**Crystals that contain titanium: a search on formation energy**

This page tracks a search among 8 crystals that contain titanium. The goal is a formation energy of −2.9489 eV/atom, give or take 0.1000 eV/atom. Candidates are calculated one by one with MACE-MPA-0 in MACE. Earlier calculations give the mean nearest-neighbour distance of each candidate. The table below lists them.

| candidate | mean nearest-neighbour distance (Å) |
|---|---|
| ZrHfTi2Cr2N6 (C2) | 2.09 |
| ZrTiN2O (Cc) | 1.97 |
| Hf3TiO8 (C222) | 2.02 |
| HfTiN2 (P-6m2) | 2.21 |
| Ti5V3Cr16 (P-43m) | 2.54 |
| HfTiPb2O6 (Fm-3m) | 2.17 |
| ZrHfTiSiO8 (Pmm2) | 1.85 |
| TiZnCu2Te4 (Aem2) | 2.60 |

In earlier results for crystals that contain titanium, candidates whose mean nearest-neighbour distance is larger mostly have a formation energy that is higher. We rely on this when choosing. The search begins with ZrHfTi2Cr2N6, which gives −1.2875 eV/atom. The result is above the target. The next candidate should have a smaller mean nearest-neighbour distance. We take ZrTiN2O, whose mean nearest-neighbour distance is 1.97 Å, and get −2.0169 eV/atom. A straight line through the last two results puts the target at a mean nearest-neighbour distance of about 1.82 Å. Of the remaining candidates, ZrHfTiSiO8 comes nearest (1.85 Å). It gives −3.1883 eV/atom. After three runs, the search ends without a match. The results point to a mean nearest-neighbour distance between 1.85 Å and 1.97 Å for the wanted crystal. No candidate left to try has a mean nearest-neighbour distance in that window. The nearest value came from ZrHfTiSiO8, with −3.1883 eV/atom.